**Adjusting pressure to set the shear modulus of Mg2FeH6 (Fm-3m)**

The question was at which pressure the shear modulus of Mg2FeH6 (Fm-3m) reached 80 GPa, within 1 GPa. It was answered with PBEsol calculations in Quantum ESPRESSO. Runs were available for 0, 5, 10 and 20 GPa, and only for these.

The search began at 0 GPa, which gave 64 GPa. Next came 10 GPa, which gave 80 GPa. It was chosen because the first run, made at an extreme setting, had given a value that was too low, leaving settings on one side only. The search ended here, since the result was within the tolerance.